# Setting the band gap of Hf2TiSiO8 (Cmm2) by biaxial strain in the (001) plane

Target: a band gap of 3.84 eV for Hf2TiSiO8 (Cmm2), within 0.01 eV. Setting: biaxial strain in the (001) plane. Method: HSE06 in VASP. Before these calculations, the crystal structures were relaxed with PBEsol. Runs can be done only at -3, -2, -1 and 0 %, and at no other settings.

First up is 0 %, giving 3.74 eV.

Run one used an extreme setting, and its value was too low. That leaves settings on one side only, and -1 % comes next, giving 3.79 eV.

A straight line through the last two runs reaches the target at about -2.0 %. The nearest available setting is -2 %, which gives 3.84 eV.

The run at -2 % gives 3.84 eV and meets the target. The search took three runs in total.

Below is a summary of all runs, in the same order in which they were carried out.

| strain (%) | band gap (eV) |
|---|---|
| 0 | 3.74 |
| -1 | 3.79 |
| -2 | 3.84 |